Sought is the biaxial strain in the (100) plane that brings the minimum direct gap of HfSn3S8 (C2/m) to 0.807 eV, to within 0.020 eV, as calculated with PBE+D3(BJ) in VASP. At settings other than 0, +0.5, +1 and +1.5 %, no runs are possible.

To begin, +1.5 % is tried, giving 0.701 eV. Result of the first run: too low, at an extreme setting. That leaves the settings on one side only. Next: +1 %, which gives 0.780 eV. Not far enough yet, so the search continues past the last setting to 0 %, with 0.931 eV. The target lies between the results at 0 % and +1 %, so +0.5 %, between the two, comes next and gives 0.856 eV. The target of 0.807 eV lies between the results for +0.5 % and +1 %, which are neighbouring settings, but neither result is within the tolerance. The closest is +1 %, with 0.780 eV. A straight line between the two results reaches the target at about +0.82 %.